Searching over the strain along [001] under uniaxial stress for a target density in Zn3CdSn2O8 (Pm)

Our question concerns Zn3CdSn2O8 (Pm): for which strain along [001] under uniaxial stress is its density equal to 6.87 g/cm³, within a tolerance of 0.01 g/cm³? We answer it by calculation, using UPET with PET-OMAD-S+D3(BJ). Only the settings -3.6, -2.4, -1.2 and 0 % are available for the calculations.

Our starting point is 0 %, which gives 6.79 g/cm³. The value so far is too low. We know that stretching a crystal usually lowers its density, so the next setting to try is -2.4 %. It gives 6.87 g/cm³. The value agrees with the target of 6.87 g/cm³ within the tolerance, which concludes the search after two runs.